We require the strain along [110] under uniaxial stress that brings the band gap of ScInN2 (P4/mmm) to 0.43 eV (tolerance 0.01 eV). Runs were made with the unnamed code at the PBEsol level. Runs are limited to 0, +1.2, +2.4 and +3.6 %, and no intermediate settings are available.

At 0 % the result is 0.58 eV. Because the first setting was at the edge of the range and its value was too high, the remaining settings all lie in one direction. +1.2 % follows and returns 0.53 eV. A straight line through the last two runs reaches the target at about +3.6 %. The nearest available setting is +3.6 %, which gives 0.34 eV. Drawing a straight line through the two most recent results puts the target near +2.5 %. At +2.4 %, the closest available setting, the result is 0.43 eV. The target is met at +2.4 %, with 0.43 eV. The search took four runs.